The task is to determine the strain along [001] under uniaxial stress that brings the volume per atom of TiPdSi2 (Pmc2_1) to 14.41 Å³ ± 0.01 Å³, by calculations with PBEsol in VASP 6.6.1. Runs can be performed at -3.6, -2.4, -1.2 and 0 % and at no other settings.

The first run, at 0 %, gives 14.47 Å³. So far the result is too high. It is known that stretching a crystal usually gives it more volume. The search therefore moves to −1.2 %, which gives 14.41 Å³. The search ends here, after two runs. The result is within the tolerance.